## Dependence of the lattice parameter a of NaF (rock salt) on the share of F replaced by H

The question here is which share of F replaced by H gives NaF (rock salt) a lattice parameter a of 4.841 Å, within 0.006 Å. It is answered by a series of PBE calculations in SIESTA. Calculations are available only at the settings 0, 25, 50, 75 and 100 %.

The initial run is made at 75 % and gives 4.799 Å. This is too low. A single run does not show which way the setting should move, so a second run is made at 50 %. It gives 4.765 Å.

Moving the setting this way made the result worse, so the next run is placed on the other side, at 100 %, where it gives 4.839 Å. This is close enough to the target of 4.841 Å, and the search stops.